Problem: determine the biaxial strain in the (001) plane that gives ScGa3O6 (Cm) a density of 5.25 g/cm³ ± 0.01 g/cm³. Method: r2SCAN, as run in VASP. Runs can be carried out at 0, +1, +2 and +3 %, and at no other setting.

A first calculation at 0 % gives 5.46 g/cm³. Result so far: too high. Physical basis for the next step: stretching a crystal usually lowers its density. Next setting: +1 %, giving 5.40 g/cm³. A straight line through the last two runs reaches the target at about +3.5 %. The nearest available setting is +3 %, which gives 5.26 g/cm³. This is within the tolerance, so the search ends.

The following table gives the runs in the sequence in which they were carried out.

\begin{tabular}{lr}
\hline
strain (\%) & density (g/cm³) \\
\hline
0 & 5.46 \\
1 & 5.40 \\
3 & 5.26 \\
\hline
\end{tabular}